Which of 10 crystals of four elements reaches a maximum zone-centre phonon frequency without LO shift of 343 cm⁻¹, within 20 cm⁻¹? Each candidate is calculated in turn with SevenNet-0 in SevenNet 0.13.0.

Earlier calculations give the mean nearest-neighbour distance of each candidate, as listed in the table below.

| candidate | structure | mean nearest-neighbour distance (Å) |
|---|---|---|
| GaInB2N4 | Cm | 1.7215 |
| Ti2Ta2NbNi5 | P4/mmm | 2.6390 |
| NaBiSeS | Pmn2_1 | 2.8676 |
| AlGa3InSb5 | Imm2 | 2.7173 |
| CoCuSbP | P3m1 | 2.3518 |
| HfSnPb2O6 | P4/mmm | 2.2334 |
| Sc2GaInSe6 | R3 | 2.6562 |
| ScAgGe2O6 | R-3 | 2.0112 |
| CoPdRu2Si8 | R-3m | 2.3556 |
| VFeCoNi | Pmmm | 2.4543 |

In crystals of four elements, as earlier results show, the maximum zone-centre phonon frequency without LO shift mostly falls as the mean nearest-neighbour distance rises, being lower where the mean nearest-neighbour distance is larger, and the choice follows this. The first candidate is VFeCoNi, with a maximum zone-centre phonon frequency without LO shift of 232 cm⁻¹. This result is too low, so a crystal with a smaller mean nearest-neighbour distance is taken next: HfSnPb2O6, with a mean nearest-neighbour distance of 2.2334 Å. It gives 724 cm⁻¹. The last two results, joined by a straight line, point to a mean nearest-neighbour distance of about 2.4045 Å. Of the remaining crystals, CoPdRu2Si8, with 2.3556 Å, is closest and gives 350 cm⁻¹. This crystal matches the target, and the search ends here.